### Worked example: tuning the volume per atom of GeO2 (P3_221) through the biaxial strain in the (10-10) plane

For GeO2 (P3_221), we look for the biaxial strain in the (10-10) plane at which the volume per atom comes to 14.41 Å³, allowing a deviation of 0.04 Å³. Each run uses PET-OMat-S in UPET. Calculations are available only at the following settings: -2, -1, 0, +1 and +2 %.

We begin at +2 % and obtain 14.78 Å³. The value so far is too high. Because stretching a crystal usually gives it more volume, the next setting should lie on the side this indicates, so we try 0 %. It gives 14.39 Å³.

Here the result meets the target within the tolerance, and the search is complete after two runs. For exactly 14.41 Å³, interpolation between the runs gives about +0.10 %.